This search determines the thickness of a film with (110) faces that brings the mean nearest-neighbour distance of InN (zinc blende) to 2.106 Å, within 0.002 Å. Calculations use PET-OMAD-S and are performed in UPET 0.3.1. Runs are available only at the following settings: 5.3, 7.1, 8.8 and 10.6 Å.

The initial calculation at 5.3 Å yields 2.090 Å. Run 1 was made at an extreme setting, and its result was too low. The search therefore continues on one side only, with 7.1 Å. Result: 2.105 Å. This is within the tolerance, and the search ends.